To find an effective electron mass of 0.20 mₑ within 0.02 mₑ among 11 crystals that contain oxygen, the candidates are calculated one by one with PBEsol in FLEUR.

The following table reports the band gap of each candidate from earlier calculations.

```
candidate         structure  band gap (eV)
TeO3                   R-3c            1.4
LuYO3                 P-3m1            4.0
Ba2CaTeO6             Fm-3m            3.3
Sr2HfPbO6            P4/mmm            0.7
MgGeO3                  R-3            3.9
SrTiO3               I4/mcm            1.9
HfGeO4                 Cmmm            1.6
SrZnSn2O6                R3            1.7
CaZrO3     cubic perovskite            3.3
K2O            antifluorite            1.9
MgZn3O4               P-43m            1.3
```

Within crystals that contain oxygen, earlier results link a larger band gap to a larger effective electron mass in most cases. The candidates are chosen accordingly. The first candidate is SrZnSn2O6, with an effective electron mass of 0.23 mₑ. The result lies above the target. The search therefore moves to HfGeO4, whose band gap is smaller at 1.6 eV, and obtains 0.34 mₑ. The result for HfGeO4 moved away from the target, against the rule of thumb, so the band gap does not account for everything. The search continues. Because the result is too high, Sr2HfPbO6 is calculated next. Its band gap of 0.7 eV is smaller, and it yields 0.21 mₑ. This is the crystal that was looked for, and the search ends.